A search of sheets that contain chlorine for a prescribed ionisation energy

Calculations with rev-vdW-DF2 in VASP are used to find, among 13 sheets that contain chlorine, one with an ionisation energy of 7.3 eV within 0.1 eV. Each calculation treats a single candidate. Values of the band gap are available for every candidate from prior calculations. They are given in the table.

```json
[
  {"candidate": "BeCl2", "form": "3 layers", "band gap (eV)": 5.843},
  {"candidate": "AlClO", "form": "single layer", "band gap (eV)": 5.777},
  {"candidate": "Mg3ICl5", "form": "2 layers", "band gap (eV)": 4.692},
  {"candidate": "CdCl2", "form": "4 layers", "band gap (eV)": 3.437},
  {"candidate": "GeSnPCl", "form": "2 layers", "band gap (eV)": 1.005},
  {"candidate": "CdCoCl4", "form": "2 layers", "band gap (eV)": 0.370},
  {"candidate": "Cr3AlCl4O4", "form": "single layer", "band gap (eV)": 0.885},
  {"candidate": "WCl2O2", "form": "2 layers", "band gap (eV)": 1.879},
  {"candidate": "MnNi2Cl6", "form": "single layer", "band gap (eV)": 0.514},
  {"candidate": "ZnCl2", "form": "4 layers", "band gap (eV)": 4.133},
  {"candidate": "FeCl3", "form": "single layer", "band gap (eV)": 0.244},
  {"candidate": "CoIrCl6", "form": "2 layers", "band gap (eV)": 0.907},
  {"candidate": "Ge2NCl", "form": "single layer", "band gap (eV)": 1.000}
]
```

The selection relies on a trend found earlier for sheets that contain chlorine: a larger band gap mostly accompanies a higher ionisation energy.

The first candidate is Ge2NCl, whose ionisation energy comes out as 5.7 eV.

The result falls short of the target. The next candidate is therefore Mg3ICl5, whose band gap is larger at 4.692 eV. Its result is 7.3 eV.

Since this crystal matches the target of 7.3 eV, the search concludes with it.